Candidates for a target estimated Vickers hardness among crystals of space group P3m1 that contain arsenic

Which of 12 crystals of space group P3m1 that contain arsenic has an estimated Vickers hardness of 5.24 GPa within 0.10 GPa? Candidates are calculated one at a time with r2SCAN in the unnamed plane-wave code.

Volume per atom for each candidate, from earlier calculations:

| candidate | volume per atom (Å³) |
|---|---|
| GaIn2As2P | 25.67 |
| Al6Sb3As2P | 25.64 |
| Ga2AsP | 21.46 |
| Ga4SbAs2P | 23.57 |
| GaIn2SbAs2 | 28.70 |
| Al2InAs2P | 23.80 |
| AlGa2In3As6 | 25.61 |
| AlIn2AsP2 | 24.76 |
| Ga3InAs4 | 24.15 |
| Al3As2P | 22.08 |
| In6Sb3As2P | 31.31 |
| Ga5InAs6 | 23.68 |

For crystals of space group P3m1 that contain arsenic, earlier results show that those with a larger volume per atom mostly have a lower estimated Vickers hardness. The next candidate is chosen on this basis.

1. First run: Ga2AsP, giving 7.92 GPa.
2. Since the value exceeds the target, GaIn2SbAs2 is chosen next for its larger volume per atom of 28.70 Å³. Result: 4.38 GPa.
3. Since the value falls short of the target, GaIn2As2P is chosen next for its smaller volume per atom of 25.67 Å³. Result: 5.14 GPa.

The target of 5.24 GPa is met by this crystal, and the search stops here.